Here is our question. At which strain along [001] under uniaxial stress does the volume per atom of ZnIn4CdSe8 (C2) reach 27.423 Å³, within 0.010 Å³? We answer it with PBEsol calculations in VASP. Keep in mind that only a few settings are available. They are -1, -0.5, 0, +0.5 and +1 %.

We begin at 0 %. The first run gives 27.348 Å³.

The current value is too low. Here the physics helps, since stretching a crystal usually gives it more volume. The next setting is therefore +1 %. It gives 27.487 Å³.

A straight line through the two latest points crosses the target at roughly +0.54 %. So we go to +0.5 %, the nearest setting. This gives 27.418 Å³.

That is what we wanted. The target of 27.423 Å³ is reached within the tolerance, and the search ends after three runs.